The aim is to identify which of 14 crystals that contain nitrogen has a density of 8.33 g/cm³, to within 0.30 g/cm³. The density is calculated with PBEsol in VASP, one candidate at a time.

For all candidates, the mean atomic mass is known in advance and is given below.

```
candidate     structure  mean atomic mass (u)
YAl4InN6           P3m1                 32.97
GaIn3As2N2         Pmm2                 74.01
Ta2NbPN2             Pm                 85.63
Al3Ga3As2N4          Cm                 41.33
LiH2N              Fddd                  5.74
Sc2BN3             Immm                 23.79
Ta5MoN6           P-6m2                 90.40
Nb2CN             P-3m1                 52.96
NbCrN2           P4/mmm                 43.23
TiWN2             P-3m1                 64.93
YSc3Al3In2N9       P31m                 36.69
HfTaNbN3           P3m1                 82.39
Sc3In2N5           C2/m                 43.45
HfNbRuN3           P3m1                 69.08
```

In selecting candidates, use is made of the observation, based on earlier results for crystals that contain nitrogen, that a higher mean atomic mass is mostly associated with a higher density.

The first candidate is Ta5MoN6, with a density of 14.24 g/cm³. To lower the result, a candidate with a lower mean atomic mass is selected, namely Nb2CN (52.96 u). It yields 8.24 g/cm³. As this value is within the tolerance of the target, the search is concluded, and this crystal is the one sought.